### Finding a target formation energy among crystals that contain silver

Among 9 crystals that contain silver, the question is which has a formation energy of -0.7748 eV/atom, within 0.0300 eV/atom. To answer it, candidates are calculated in turn with PBE in VASP. For each candidate, the mean nearest-neighbour distance is already known from previous calculations:

```
candidate            mean nearest-neighbour distance (Å)
NiAg5Sn2 (Pmm2)                                     2.85
Cu3Ag3Au2Sn4 (P2/m)                                 2.71
Ag3Au (R-3m)                                        2.92
AgAu2Sb (P-6m2)                                     2.94
CuAgBr2 (R3m)                                       2.53
CoAgGe2 (Pmn2_1)                                    2.45
AgSbO2 (Pmc2_1)                                     2.18
CdAgIrSn (P2_1)                                     2.72
KAgH2O2 (Pm)                                        1.48
```

Earlier data on crystals that contain silver show a tendency that helps here. Those with a larger mean nearest-neighbour distance mostly also have a higher formation energy, and the next candidate is chosen accordingly.

1. The first candidate is CoAgGe2, with a formation energy of 0.0739 eV/atom.
2. Because this is too high, we try KAgH2O2, which has a smaller mean nearest-neighbour distance (1.48 Å), and obtain -0.8864 eV/atom.
3. Since the result lies below the target, we turn to a crystal with a larger mean nearest-neighbour distance. This is AgSbO2, at 2.18 Å, and it gives -0.7755 eV/atom.

With this result the search is complete, and this is the crystal that was looked for.